Using the biaxial strain in the (0001) plane to reach a target strain normal to the plane for Co5Cu (P-3m1)

Suppose we need the strain normal to the plane of Co5Cu (P-3m1) to be 0.69 %, to within 0.10 %. At which biaxial strain in the (0001) plane does that happen? Calculations with MEAM in LAMMPS can tell us. For this question, the allowed settings are -1.6, -0.8, +0.8 and +1.6 %. A run at any other setting is not possible.

The first calculation, at +0.8 %, gives -0.68 %. So far the value is too low. Since a crystal that is stretched in a plane usually gets thinner across it, the next setting should lie on the side this points to, so we try -0.8 %. It gives 0.66 %. Here the result matches the target of 0.69 % within the tolerance, and the search ends.